Target: a bulk modulus of 42.9 GPa, within 6.0 GPa. Candidates: 10 crystals that contain indium. Method: PBEsol in VASP, one candidate at a time.

The table lists the volume per atom of each candidate from earlier calculations.

| candidate | volume per atom (Å³) |
|---|---|
| GaIn2N3 (I-4m2) | 14.0 |
| AlIn5As6 (Pmm2) | 27.3 |
| YSc2InN4 (P4mm) | 12.4 |
| K2InAgCl6 (Fm-3m) | 27.0 |
| AlIn3N4 (P3m1) | 14.2 |
| YSc2InN4 (Pmmm) | 12.4 |
| YScInN3 (I4mm) | 12.8 |
| InW3 (Fm-3m) | 16.6 |
| In4AsP3 (Pm) | 26.1 |
| Al2InBi3 (I-4m2) | 33.9 |

For crystals that contain indium, earlier results link the two properties. Those with a larger volume per atom mostly have a lower bulk modulus. The next candidate is chosen on this basis.

The first candidate is InW3. Its bulk modulus comes out as 251.4 GPa.

Too high. We pick a candidate with a larger volume per atom, Al2InBi3 (33.9 Å³). The result is 40.5 GPa.

Al2InBi3 meets the target of 42.9 GPa, with 40.5 GPa. The search took two runs.